This search goes through 9 films that contain fluorine to find one with a work function of 2.308 eV within 0.200 eV. The calculations use r2SCAN in the unnamed plane-wave code, one crystal at a time. The following table lists the mean nearest-neighbour distance of each candidate, taken from earlier calculations.

| candidate | crystal structure | film | mean nearest-neighbour distance (Å) |
|---|---|---|---|
| Ba3Ni3Br4F14(11-20) | – | 11 Å, Br at the surface | 2.011 |
| MnNiF6(11-20) | R-3 | 7.4 Å | 1.800 |
| CsKNF(100) | – | 7 Å, K at the surface | 2.302 |
| Sr2Fe2Se2OF2(100) | I4/mmm | 6.0 Å | 2.321 |
| Ba6NO3F2(010) | C2/m | 17.6 Å | 2.650 |
| Ba3Ni3Cl4F14(11-20) | – | 11 Å, Cl at the surface | 2.021 |
| CsAgF3(100) | I4/mcm | 12.6 Å | 2.266 |
| BaAlGeF(101) | P4/nmm | 15.5 Å | 2.560 |
| Li2VO2F(100) | C2/m | 8.8 Å | 1.915 |

Earlier results for films that contain fluorine show that those with a larger mean nearest-neighbour distance mostly have a smaller work function. This guides the choice of the next candidate.

The first candidate is Ba3Ni3Cl4F14(11-20), and its work function comes out as 6.411 eV. To bring the value down, we go to a larger mean nearest-neighbour distance. The candidate BaAlGeF(101), at 2.560 Å, gives 2.129 eV. The search is complete after two runs, with this crystal as the result.